Using GPAW with PBEsol, we locate the strain along [010] under uniaxial stress at which GaInSbAs (Pmm2) reaches a volume per atom of 28.05 Å³ to within 0.02 Å³. The available settings are limited to -2.25, -1.5, -0.75 and 0 %.

The search begins at 0 %, which gives 28.34 Å³.

We know that stretching a crystal usually gives it more volume. As the present value is too high, the search continues with −1.5 % and obtains 28.14 Å³.

The last two runs define a straight line that meets the target at about −2.18 %. We therefore calculate at −2.25 %, the nearest option, which gives 28.04 Å³.

This lies within the tolerance of the target, and the search ends here.

The table that follows gives each run described above, in chronological order.

```
strain (%),volume per atom (Å³)
0,28.34
-1.5,28.14
-2.25,28.04
```